Aim: among 10 crystals of space group R3 that contain oxygen, find one with a band gap of 3.35 eV, within 0.09 eV. Candidates are calculated one by one with TPSS in VASP 6.6.1. The structures had been relaxed beforehand with r2SCAN.

The candidates, with their known mean atomic mass:

```
candidate   mean atomic mass (u)
Al3In3WO12                 42.17
Li2ZrSeO6                  28.01
ScAlIn2O6                  39.76
AlCoBi2O6                  59.99
Li2ZrTeO6                  32.87
AlFeBi2O6                  59.68
Li2ZrSO6                   23.32
TiAlBi2O6                  58.88
Li2ZrWO6                   38.49
CsHgAs3O6                  59.48
```

Earlier results for crystals of space group R3 that contain oxygen show that those with a higher mean atomic mass mostly have a smaller band gap. This guides the choice here, though the rule is drawn from crystals of space group R3 that contain oxygen only. The search starts with AlFeBi2O6, whose band gap comes out at 1.03 eV. Too low. The next candidate should have a lower mean atomic mass, so Li2ZrTeO6 (32.87 u) is tried. It gives 3.36 eV. This is the crystal in question, and the search ends.